Which of the crystals of space group I-4m2 has the mean nearest-neighbour distance we want?

Here we have 10 crystals of space group I-4m2, and we look for one with a mean nearest-neighbour distance of 2.553 Å, within 0.010 Å. The mean nearest-neighbour distance is calculated for one candidate at a time with HSE06 in the unnamed code.

Here is the mean atomic mass of each candidate, which is already known:

```
candidate   mean atomic mass (u)
Al2CuAsS2                   42.8
SrCuAuGe2                   98.7
Al2CuAsTe2                  74.6
SrTiNiAs2                   68.8
Be4CdTe5                    78.6
Al2CuAsSe2                  58.4
Ga3As2P                     65.0
BaMgIn3                    101.2
Ga5In3Sb8                  104.2
LiIn2BiS2                   84.9
```

Earlier results tell us something useful about crystals of space group I-4m2: when the mean atomic mass is higher, the mean nearest-neighbour distance is mostly larger as well. This guides which candidate we pick. First we calculate Ga5In3Sb8 and get a mean nearest-neighbour distance of 2.697 Å. To bring the value down, we go to a crystal with a lower mean atomic mass: LiIn2BiS2, at 84.9 u. This gives 2.559 Å. This crystal meets the target of 2.553 Å, so no more candidates need to be checked. In total the search took two runs.